The task is to find the pressure for which the mean nearest-neighbour distance of Ba2Sc4ZrHfO12 (Pm) equals 2.09 Å, allowing 0.01 Å. Runs are done with MACE-MPA-0 in MACE. The available settings are 0, 4, 8 and 16 GPa. No runs are possible between or beyond them.

At 0 GPa the result is 2.15 Å. As the value is too high and pressure usually brings the atoms closer together, the search moves to 4 GPa. This gives 2.14 Å. Still short of the target after the last step, so further in the same direction, to 8 GPa. Result: 2.12 Å. The last two runs, joined by a straight line, meet the target at roughly 14.0 GPa. Using 16 GPa, the nearest available, gives 2.10 Å. Inside the tolerance, so search finished. Total: four runs.